Matching a required lattice parameter a within a set of crystals of space group P6_3mc that contain arsenic

The question considered is which of 8 crystals of space group P6_3mc that contain arsenic reaches a lattice parameter a of 4.30 Å, with a tolerance of 0.01 Å. The lattice parameter a is computed candidate by candidate, with PET-MAD-S 1.6 in UPET 0.3.1.

The mean atomic mass of each candidate is already known and is listed below.

<table>
<tr><th>candidate</th><th>mean atomic mass (u)</th></tr>
<tr><td>RbSnAs</td><td>93.0</td></tr>
<tr><td>CsSnAs</td><td>108.8</td></tr>
<tr><td>MgAuAs</td><td>98.7</td></tr>
<tr><td>Ga3As2P</td><td>65.0</td></tr>
<tr><td>KSnAs</td><td>77.6</td></tr>
<tr><td>AlGa2As3</td><td>65.2</td></tr>
<tr><td>GaIn2As3</td><td>87.4</td></tr>
<tr><td>Al5AsC3</td><td>27.3</td></tr>
</table>

In earlier results for crystals of space group P6_3mc that contain arsenic, the lattice parameter a was mostly larger when the mean atomic mass was higher. This tendency is used to select among the candidates.

The first candidate is GaIn2As3, with a lattice parameter a of 4.20 Å. Since the result is below target, RbSnAs is chosen for its higher mean atomic mass of 93.0 u. It gives 4.19 Å. For RbSnAs, the value departed from the target against expectation, which indicates that the mean atomic mass is not the only relevant factor. Since the result is below target, MgAuAs is chosen for its higher mean atomic mass of 98.7 u. It gives 4.30 Å. This value lies within the tolerance, which identifies the crystal sought. The search stops after three runs.